LDA calculations in GPAW, one candidate at a time, seek an ionisation energy of 4.82 eV (within 0.10 eV) among 16 films with (010) faces that contain oxygen. For each candidate, the band gap from earlier calculations is as follows.

```
candidate	crystal structure	film	band gap (eV)
HfTiO4(010)	Pc	14.7 Å	2.65
Mg4CdO5(010)	Immm	4.3 Å	2.26
SiO2(010)	Cc	4.3 Å	5.48
ScInCu2O4(010)	C2/m	8.1 Å	0.84
KNO3(010)	Pnma	5.3 Å	3.40
Ta2O5(010)	Cmmm	19.3 Å	0.87
Hf3TiO8(010)	Immm	10.0 Å	2.20
NbAlO4(010)	Cmmm	12.9 Å	1.53
YTaO4(010)	P2/c	10.7 Å	4.18
AlInCu2O4(010)	C2/m	7.5 Å	0.34
SiGeN2O(010)	Cc	11.2 Å	2.44
MgZnO2(010)	Cm	6.5 Å	2.15
ZrHfO4(010)	Pmmn	5.3 Å	2.49
Si2N2O(010)	Cmc2_1	5.5 Å	2.62
SiSe2O6(010)	P2_1/c	6.5 Å	2.46
HfO2(010)	P2_1/c	10.3 Å	1.84
```

For films with (010) faces that contain oxygen, earlier results link a larger band gap mostly to a higher ionisation energy. The search uses this to choose candidates. The first candidate is KNO3(010), with an ionisation energy of 6.23 eV. This is too high, so a crystal with a smaller band gap comes next: MgZnO2(010), with 2.15 eV. It gives 5.94 eV. Too high, hence a smaller band gap. Ta2O5(010), at 0.87 eV, gives 5.91 eV. Too high. Next is AlInCu2O4(010), whose band gap is smaller at 0.34 eV, giving 4.87 eV. With the result inside the tolerance of the target, this crystal is the one sought. The search took four runs.